# Finding the strain along [001] under uniaxial stress that gives PtS (P4_2/mmc) the desired minimum direct gap

Calculations with LDA in SIESTA 5.4.2 were used to determine at which strain along [001] under uniaxial stress the minimum direct gap of PtS (P4_2/mmc) comes to 0.399 eV, within 0.007 eV. Runs are available at -2.25, -1.5, -0.75 and 0 % and at no other settings, which means the setting in question can only be one of these.

A first calculation at 0 % yields 0.344 eV.

With the first run placed at an extreme setting and its result too low, the remaining choices all lay on one side of it. The search therefore continued with −0.75 %, and the result there was 0.395 eV. Since the value is within the tolerance, the search ends at this run, having used two runs in total.